### A target band gap for C (I4/mmm): search over the thickness of a hydrogen-capped film with (101) faces

The band gap of C (I4/mmm) is to be brought to 2.75 eV, within 0.03 eV. The required thickness of a hydrogen-capped film with (101) faces is found by runs with r2SCAN+D4, done in VASP. The crystal structures were relaxed beforehand with LDA. This is a different method. Available settings: 4.3, 6.5, 8.6 and 10.8 Å. No other settings can be run.

The first run is made at 10.8 Å. It gives 2.43 eV. Too low a value was returned by the first run. That run had been made at an extreme setting. For this reason the remaining candidates all lie on one side, and 8.6 Å is taken next. The result is 2.54 eV. Moving on in the same direction, 4.3 Å is tried. It gives 3.12 eV. The results at 4.3 Å and 8.6 Å lie on either side of the target. A run at 6.5 Å, between the two, gives 2.74 eV. The result is close enough to 2.75 eV, and the search is complete.